The pressure at which Ag2I3 (R-3c) attains a given mean nearest-neighbour distance

To determine the pressure at which Ag2I3 (R-3c) attains a mean nearest-neighbour distance of 2.86 Å, within 0.01 Å, a series of PET-MAD-S 1.6 calculations was carried out in UPET. Only the settings 0, 2, 4 and 8 GPa can be examined, as the runs are restricted to these values.

The value obtained at 0 GPa, the starting point, is 2.97 Å. It is known that pressure usually brings the atoms closer together. As the result so far was too high, the search continued with 2 GPa, yielding 2.93 Å. The straight line connecting the two latest results crosses the target at about 5.5 GPa, and the nearest available choice, 4 GPa, gives 2.91 Å. Drawing a straight line through the last two points suggests a setting of about 9.0 GPa. The calculation at 8 GPa, the nearest possible value, gives 2.86 Å. This lies within the tolerance, and the search ended there.